## Search for a given mean nearest-neighbour distance among crystals of four elements

The aim is to identify, among 13 crystals of four elements, a crystal whose mean nearest-neighbour distance is 1.976 Å within 0.030 Å. Calculations with PBEsol in VASP are performed on one candidate at a time. The mean atomic mass of each candidate is already known and is listed in the following table.

| candidate | structure | mean atomic mass (u) |
|---|---|---|
| Na2Mg3P2S | P4/mmm | 27 |
| Zn2Hg4Te3Se3 | Pm | 129 |
| Zr3Hf3Si2O16 | F222 | 47 |
| ScBiSO2 | Cmcm | 64 |
| BaSrV2O6 | P-6m2 | 42 |
| AlGa4Sb3P2 | R3m | 73 |
| Cd3Ag3AsP2 | P-6 | 89 |
| Mg2Zn3CdO6 | R3 | 38 |
| Co4NiPt3B4 | Amm2 | 77 |
| Al5InSb5As | Pm | 78 |
| ScFeBi2O6 | P4/mmm | 61 |
| Ca2TiSnO6 | Amm2 | 34 |
| Na3LuCdSe4 | P-43m | 75 |

The choice of candidates rests on earlier findings for crystals of four elements, according to which their mean atomic masses and mean nearest-neighbour distances mostly increase together.

1. The first candidate is Zn2Hg4Te3Se3, and its mean nearest-neighbour distance comes out at 2.605 Å.
2. This result is too high, so a crystal with a lower mean atomic mass is taken next: AlGa4Sb3P2, whose mean atomic mass is 73 u. It gives 2.475 Å.
3. As the result is too high, Ca2TiSnO6 is chosen next, its mean atomic mass of 34 u being lower. It produces 1.995 Å.

Accordingly, this is the crystal sought, and no further candidates need to be examined.